## Setting biaxial strain in the (001) plane to obtain a target density for Co3NiC2 (Pm)

For Co3NiC2 (Pm), the biaxial strain in the (001) plane was sought at which the density equalled 7.727 g/cm³ to within 0.010 g/cm³. The runs used SevenNet-0 in SevenNet. Only the settings -2.4, -1.2, 0, +1.2 and +2.4 % were available for the runs.

Starting at 0 %, the calculated value was 7.747 g/cm³. The current value was too high, and stretching a crystal usually lowers its density. Accordingly, +2.4 % was chosen as the next setting. Its run gave 7.655 g/cm³. Because the target lay between the results for 0 % and +2.4 %, the search continued at +1.2 %. This gave 7.699 g/cm³. No available setting met the tolerance. Settings 0 % and +1.2 % were neighbours whose results bracketed the target of 7.727 g/cm³, yet both fell outside the tolerance. The closest result, 7.747 g/cm³, came from 0 %. Linear interpolation between them placed the target at about +0.5 %.